Finding the pressure that gives CdO (rock salt) a target volume per atom

The question is which pressure brings the volume per atom of CdO (rock salt) to 12.808 Å³ within 0.090 Å³. I calculate this with PBE in VASP 6.6.1. Runs were possible only at 0, 3, 6 and 12 GPa, so the answer is limited to these settings.

The run at 6 GPa comes first and gives 13.101 Å³. The last result was too high. Since pressure lowers the volume per atom, the target lies toward 12 GPa, and that run gave 12.642 Å³. The closest result I obtained is 12.642 Å³, for 12 GPa. It is not within the tolerance of the target. The neighbouring settings 6 GPa and 12 GPa bracket 12.808 Å³, and a straight line between their results crosses it at about 9.8 GPa.